Progress on finding the biaxial strain in the (0001) plane that gives Ba6NaLiN2 (P-6m2) the wanted mean nearest-neighbour distance

Using PBEsol in Quantum ESPRESSO 7.5, we searched for the biaxial strain in the (0001) plane that brings the mean nearest-neighbour distance of Ba6NaLiN2 (P-6m2) to 3.0058 Å, with a tolerance of 0.0020 Å. Only the settings 0, +1, +2 and +3 % were available for runs, and no values between them have been computed.

We began at +2 % and obtained 2.9961 Å.

Since stretching a crystal usually moves its atoms apart, and the value found so far was too low, the search shifted to +3 %, where the result was 3.0067 Å.

Since this is within the tolerance, the search was complete.

An interpolation between the runs puts the setting for exactly 3.0058 Å at roughly +2.92 %.